Goal: among 8 phosphorus-doped crystals that contain oxygen, find one with a substitution energy of 4.766 eV (tolerance 0.060 eV). Each candidate is calculated separately in Quantum ESPRESSO 7.5 at the PBEsol level. From previous calculations, the change in volume per atom of each candidate is listed below.

| candidate | crystal structure | defect | change in volume (%) |
|---|---|---|---|
| Ca3PbO | Pm-3m | P-doped, cell of 35 atoms | 5.0 |
| Na3SbO3 | I-43m | P-doped, cell of 28 atoms | 4.5 |
| SnO2 | P4_2/mnm | P-doped, cell of 24 atoms | 6.2 |
| Si3GeO8 | Cmmm | P-doped, cell of 24 atoms | 8.9 |
| MgZn3O4 | Pm-3m | P-doped, cell of 32 atoms | 5.2 |
| AlAgO2 | P6_3/mmc | P-doped, cell of 32 atoms | 5.1 |
| ZnO | P4_2/mnm | P-doped, cell of 32 atoms | 3.3 |
| KLaTa2O6 | P4/mmm | P-doped, cell of 30 atoms | 4.2 |

For phosphorus-doped crystals that contain oxygen, earlier results link a larger change in volume per atom with a higher substitution energy in most cases. Candidates are picked with this in mind.

The first calculation, for P-doped KLaTa2O6, gives 5.599 eV.

To bring the value down, P-doped ZnO is chosen (change in volume per atom 3.3 %, smaller). Result: 4.754 eV.

This crystal fits the target, and the search ends after two runs.